## A crystal with the wanted density among crystals that contain ruthenium

We go through 11 crystals that contain ruthenium one at a time, computing the density with r2SCAN in GPAW, until one lands within 0.20 g/cm³ of 7.11 g/cm³. Known beforehand for all candidates, the mean atomic mass is:

\begin{tabular}{lrr}
\hline
candidate & structure & mean atomic mass (u) \\
\hline
AlCuRu & Imma & 63.87 \\
TiRuGe & P-62m & 73.86 \\
TaNb2Ru2W & P4mm & 125.46 \\
GaRu3 & Cu3Au type & 93.23 \\
Sr2TiRuO6 & I4/m & 42.02 \\
Ga3Ru & P4\_2/mnm & 77.56 \\
AlRu2Mo & Heusler & 81.27 \\
TaRu3W4 & P4/mmm & 152.44 \\
ZrPtRuSi2 & I-4m2 & 88.71 \\
HgRuP2 & R3m & 90.90 \\
CuRuSi2 & P4/mmm & 55.20 \\
\hline
\end{tabular}

Within crystals that contain ruthenium, earlier results show that a higher mean atomic mass mostly means a higher density. The search relies on this rule for these crystals only.

We start with Ga3Ru and get 7.37 g/cm³.

Above target, so a lower mean atomic mass is next: TiRuGe (73.86 u) gives 8.21 g/cm³.

The result for TiRuGe moves away from the target, against the rule of thumb. So the mean atomic mass is not all that counts, and we continue. We need a lower value and turn to CuRuSi2, with a lower mean atomic mass of 55.20 u. It returns 7.18 g/cm³.

The result meets the target of 7.11 g/cm³, so this crystal is the answer.